# Setting the strain normal to the plane of SiC3 (P-4m2) by varying the biaxial strain in the (001) plane

We search for the biaxial strain in the (001) plane that sets the strain normal to the plane of SiC3 (P-4m2) to 0.8 % within 0.1 %. Each run uses rSCAN in VASP. Calculations are available only at -2, -1, +1 and +2 %.

The initial setting is +1 %. It yields −0.4 %. The current result is too low. It is known that a crystal that is stretched in a plane usually gets thinner across it. This points to −1 %, which yields 0.4 %. A linear estimate places the target near −2.0 %. The closest available setting is −2 %. The run gives 0.8 %. The target, 0.8 %, is thus met within the tolerance. In total the search took three runs.

The following table records each run in the sequence in which it was carried out.

| strain (%) | normal strain (%) |
|---|---|
| 1 | −0.4 |
| −1 | 0.4 |
| −2 | 0.8 |